We look for an electron affinity of 4.8 eV, within 0.1 eV, among 12 sheets that contain bismuth. Each candidate gets its own PBE0@PBE calculation in GPAW 26.7.0. These calculations start from structures already relaxed with PBE+D3(BJ).

Earlier calculations give the band gap for each candidate. The values are listed below.

```
candidate                    form  band gap (eV)
BiSbI6                   2 layers            3.4
Bi2Te3                   3 layers            1.2
Bi2Se3                   3 layers            1.2
Bi2Te2S                  2 layers            1.3
BiSbBr6              single layer            4.0
CdBiClO2             single layer            5.0
BiSbTe2S             single layer            1.8
Bi2Te2Se                 2 layers            1.2
LiBiBr2Cl2           single layer            4.6
Bi2TeSe2     parallel, Se over Te            1.7
Bi5SbTe9                 2 layers            1.3
BiSb3Te4Se2          single layer            1.6
```

The choice is guided by earlier results. For sheets that contain bismuth, a larger band gap mostly means a smaller electron affinity.

For the first candidate, Bi5SbTe9, the electron affinity is 4.0 eV. This is too low. The next candidate should have a smaller band gap. Bi2Se3, at 1.2 eV, gives 4.8 eV. The result matches the target within the tolerance. The search ends with this crystal after two runs.